Among 11 crystals with the antifluorite structure, one with a Debye temperature of 381.91 K within 10.00 K is searched for. Each candidate is calculated in turn with r2SCAN using GPAW 26.7.0. The following table gives the mean atomic mass of each candidate, known in advance.

```
candidate  mean atomic mass (u)
Al2Ir                     82.06
Rh2Sb                    109.19
Cd2Ge                     99.15
Al2Pt                     83.01
Mg2Si                     25.56
Ca2Si                     36.08
Al2Ru                     51.68
Zn2Ge                     67.80
Rh2Bi                    138.27
Mg2Pd                     51.68
Mg2Ge                     40.41
```

The choice is guided by a trend seen in earlier results for crystals with the antifluorite structure: as the mean atomic mass rises, the Debye temperature mostly falls. Rh2Bi is calculated first, giving 219.43 K. The result is too low. Cd2Ge, whose mean atomic mass is lower at 99.15 u, follows and gives 166.67 K. The result for Cd2Ge moved away from the target, against the rule of thumb, so the mean atomic mass is not all that counts. The search is continued. Since the value is too low, Mg2Ge is calculated next for its lower mean atomic mass of 40.41 u. The result is 468.34 K. Too high. A higher mean atomic mass is chosen next, that of Zn2Ge (67.80 u), which yields 236.11 K. This is too low, so a crystal with a lower mean atomic mass is taken next: Al2Ru, with 51.68 u. It gives 381.53 K. The search among the crystals ends here, since this one fulfils the condition.